**Share of Sc replaced by In and the lattice parameter b of CuScO2 (R-3m)**

Target: a lattice parameter b of 3.31 Å ± 0.01 Å for CuScO2 (R-3m). Setting varied: share of Sc replaced by In. Method: PBEsol in VASP 6.6.1. Runs are available only at 0, 33.3, 66.7 and 100 %.

The search starts at 33.3 %, where the value is 3.25 Å.

The result is below the target. To learn the direction, a run at 0 % follows, which gives 3.21 Å.

The step went the wrong way. At 100 %, on the other side, the result is 3.31 Å.

This is within the tolerance, and the search ends.